Goal: the biaxial strain in the (001) plane at which the band gap of Ga3AlAs4 (Cm) reaches 0.832 eV, within 0.004 eV. Calculations with PBE in GPAW answer this. Before these calculations, all structures had been relaxed with PBEsol. Runs are possible only at -1, -0.5, 0, +0.5 and +1 %.

At 0 %, the first run gives 0.816 eV. The value is too low, but a single run cannot tell which way to move. At +0.5 % we get 0.741 eV.

The change went the wrong way. Going to the other side, at -0.5 %, gives 0.834 eV. The run at -0.5 % gives 0.834 eV, which meets the target. The search ends after three runs. An interpolation between the runs gives about -0.444 % for exactly 0.832 eV.